### Thickness of a film with (11-20) faces and the minimum direct gap of ZnGeN2 (R3m)

The question here is at which thickness of a film with (11-20) faces the minimum direct gap of ZnGeN2 (R3m) comes within 0.020 eV of 0.339 eV. I answered it with PBEsol calculations in Quantum ESPRESSO. My runs can be set up at 4.8, 6.4, 8 and 9.6 Å and nowhere else.

At 8 Å, the first run gives 0.455 eV.

Too high, but from one run alone I could not tell which way to move. A second run at 9.6 Å gives 0.351 eV. With this result the search is finished, after two runs in total.